### Biaxial strain in its plane needed for a chosen ionisation energy in GaSe (single layer)

This search finds the biaxial strain in its plane for which the ionisation energy of GaSe (single layer) equals 6.28 eV within 0.01 eV. Calculations: HSE06@PBE, GPAW. The structures were relaxed beforehand with PBEsol. The search is limited to -0.8, 0, +0.8 and +1.6 %. Runs at other settings are not possible.

We start at 0 %. The result is 6.32 eV. Above target. With only one run the direction is unclear, so we test +0.8 %, which gives 6.28 eV. This lies within the tolerance of the target. The search took two runs.